### Search for a target ionisation energy among films with (110) faces

The ionisation energy of 11 films with (110) faces is calculated one candidate at a time, with RPBE in VASP, until one comes within 0.100 eV of 7.945 eV. These calculations used structures relaxed in advance with PBE. For each candidate, the band gap has been determined in earlier calculations:

| candidate | crystal structure | film | band gap (eV) |
|---|---|---|---|
| K3Ag2Cl5(110) | – | 11 Å, Ag at the surface | 2.435 |
| TiSiO4(110) | I4_1md | 4.4 Å | 3.335 |
| BeSiN2(110) | I-42d | 7.2 Å | 2.335 |
| HfSiO4(110) | F-43m | 8.7 Å | 0.651 |
| InAs(110) | – | 13 Å, As at the surface | 0.558 |
| KCl(110) | – | 11 Å, K at the surface | 4.285 |
| SiGe(110) | zinc blende | 9.9 Å, H-capped | 1.191 |
| SiO2(110) | rutile | 15.0 Å | 3.759 |
| CdTe(110) | zinc blende | 7.0 Å | 1.554 |
| AgCl(110) | rock salt | 11.9 Å | 1.220 |
| ScN(110) | rock salt | 6.4 Å | 1.027 |

The choice was guided by a trend found in earlier results for films with (110) faces: where the band gap is larger, the ionisation energy is mostly higher as well. The search begins with K3Ag2Cl5(110), which gives 6.912 eV. The value falls short of the target. The next candidate therefore has a larger band gap: TiSiO4(110), at 3.335 eV, which gives 7.910 eV. This crystal is therefore the one sought.